## On the biaxial strain in the (001) plane required for a given in-plane stress of GaCuS2 (I-42d)

To find the biaxial strain in the (001) plane at which GaCuS2 (I-42d) has an in-plane stress of -1.6 GPa (within 0.1 GPa), I ran a series of HSE06 calculations in the unnamed plane-wave code. Runs are possible at -1.5, -0.75, +0.75 and +1.5 % and at no other settings.

At +1.5 %, the calculation gives 1.4 GPa. At this point the result is too high. It is known that more stretching needs more tensile stress, so the search moves to -0.75 %. This gives -0.7 GPa. Linearly, the target would be reached at about -1.71 %. The nearest setting available is -1.5 %, and it yields -1.5 GPa. The result is within the tolerance, which ends the search after three runs.